From 14 crystals that contain mercury, a crystal is to be identified whose elastic constant C13 is 24 GPa, within 1 GPa. The elastic constant C13 is obtained one candidate at a time from PET-MAD-S 1.6 calculations in UPET 0.3.1. The table below lists the mean nearest-neighbour distance of each candidate, as obtained in earlier calculations.

\begin{tabular}{lrr}
\hline
candidate & structure & mean nearest-neighbour distance (Å) \\
\hline
MgHg4S5 & I-4 & 2.51 \\
Zn5HgTe3S3 & P3m1 & 2.47 \\
HgZnTe2 & P3m1 & 2.70 \\
CaHgBr3 & R3c & 2.93 \\
HgS & wurtzite & 2.57 \\
Cd4HgSe5 & I-4m2 & 2.66 \\
Hg6TeSe2S3 & P3m1 & 2.62 \\
CdHg2Te3 & P3m1 & 2.84 \\
MgHg2AsP & P3m1 & 2.70 \\
Ag2HgGeS4 & I-4 & 2.36 \\
HgPbTe2 & P4/mmm & 3.16 \\
ZnCdHg4Te4S2 & P3m1 & 2.68 \\
Cd4Hg2Te3Se3 & P3m1 & 2.72 \\
Zn2HgTe2Se & P3m1 & 2.62 \\
\hline
\end{tabular}

The choice is guided by earlier results for crystals that contain mercury: where the mean nearest-neighbour distance is larger, the elastic constant C13 mostly takes a smaller value.

The first crystal calculated is Ag2HgGeS4, with a result of 49 GPa.

As the value exceeds the target, the next candidate should have a larger mean nearest-neighbour distance. This is CaHgBr3, at 2.93 Å, which gives 24 GPa.

The search is thus complete: this crystal meets the requirement within the tolerance.